The aim here is to find the biaxial strain in the (0001) plane that gives Ge3N4 (P6_3/m) a band gap of 1.13 eV, within 0.04 eV. I ran the calculations with PBE in VASP. Runs can be done at 0, +1, +2 and +3 % and at no other setting.

At 0 %, the first run gave 1.86 eV.

My first run used a setting at one end of the available range, and its value was already too high. That left only the settings on one side, so I ran +2 % next, which gave 1.38 eV.

A straight line through the last two runs reaches the target at about +3.0 %. The nearest setting available is +3 %, and it gave 1.11 eV.

Since this lies within the tolerance, no further runs were needed. The search took three runs in total.